At which biaxial strain in the (001) plane does the mean nearest-neighbour distance of MgZnCd2Te4 (Cm) reach 2.7453 Å, within 0.0020 Å? This section answers the question with PBE calculations in Quantum ESPRESSO 7.5. Calculations are available only at -2, -1, 0, +1 and +2 %.

The initial run is made at 0 % and gives 2.7645 Å.

So far the value is too high. It is known that stretching a crystal usually moves its atoms apart. The next run accordingly used -1 % and obtained 2.7545 Å.

A straight line through the last two runs reaches the target at about -1.9 %. The nearest available setting is -2 %, which gives 2.7455 Å.

This lies within the tolerance, and the search ends after three runs.